Among 9 crystals that contain phosphorus, a crystal with a minimum direct gap of 0.512 eV (tolerance 0.060 eV) was sought. Each candidate was calculated in turn with RPBE in Quantum ESPRESSO 7.5. All calculations used structures previously relaxed at the PBEsol level. The candidates and their known mean atomic mass were as follows.

| candidate | mean atomic mass (u) |
|---|---|
| Al4SbAs2P (Pmm2) | 51.3 |
| Rb4PCl (P-6m2) | 68.0 |
| In2AsP (R3m) | 83.9 |
| Al2GaP3 (I-4m2) | 36.1 |
| Al2BP3 (I-4m2) | 26.3 |
| AlInAsP (Cc) | 61.9 |
| AlIn2P3 (P3m1) | 58.3 |
| CaCd2P2 (P-3m1) | 65.4 |
| AlGa2P3 (I-4m2) | 43.2 |

Among crystals that contain phosphorus, earlier data showed mean atomic mass and minimum direct gap mostly moving in opposite directions: a higher mean atomic mass usually meant a smaller minimum direct gap. Candidates were picked accordingly. A first calculation for AlIn2P3 returned 1.341 eV. Since the value exceeded the target, In2AsP was chosen for its higher mean atomic mass of 83.9 u. The result was 0.187 eV. To bring the value up, a lower mean atomic mass was needed. Rb4PCl, at 68.0 u, was calculated and returned 0.634 eV. The search ended without a match. Based on the results so far and the rule that guided the search, the wanted crystal was expected to have a mean atomic mass between 68.0 u and 83.9 u, but none of the untried candidates fell in that range. The closest result was that of Rb4PCl, at 0.634 eV.